Searching crystals of space group P-43m that contain phosphorus for a target band gap

Target: a band gap of 1.618 eV ± 0.070 eV, among 13 crystals of space group P-43m that contain phosphorus. Each band gap is calculated individually with HSE06@PBE in GPAW. The geometries used here were relaxed with PBEsol in a separate step.

The candidates and their known mean atomic masses are listed here.

| candidate | mean atomic mass (u) |
|---|---|
| Al3BP4 | 27.0 |
| NaSrIn3P4 | 64.3 |
| GaB3P4 | 28.3 |
| Al4P3N | 26.9 |
| Li4Zn4Sb3P | 57.1 |
| In3BP4 | 59.9 |
| SrLiAl3P4 | 33.3 |
| AlB3P4 | 22.9 |
| Al4AsP3 | 34.5 |
| LiPF4 | 19.0 |
| Ga3BP4 | 43.0 |
| Li4Mg4AsP3 | 24.4 |
| B4PN3 | 14.5 |

Among crystals of space group P-43m that contain phosphorus, a higher mean atomic mass has mostly gone with a smaller band gap in earlier results. The search uses this to pick candidates.

1. We start with LiPF4. Its band gap comes out as 4.621 eV.
2. That is too high, so a crystal with a higher mean atomic mass comes next: NaSrIn3P4, with a mean atomic mass of 64.3 u. It gives 0.949 eV.
3. A straight line through the last two results puts the target at a mean atomic mass of about 56.0 u. Of the remaining candidates, Li4Zn4Sb3P comes nearest (57.1 u) and gives 1.062 eV.
4. From a linear estimate, the target lies at a mean atomic mass of about 21.7 u. Among the candidates left, AlB3P4 is closest with 22.9 u, giving 1.629 eV.

It is the crystal that was looked for, found after four runs.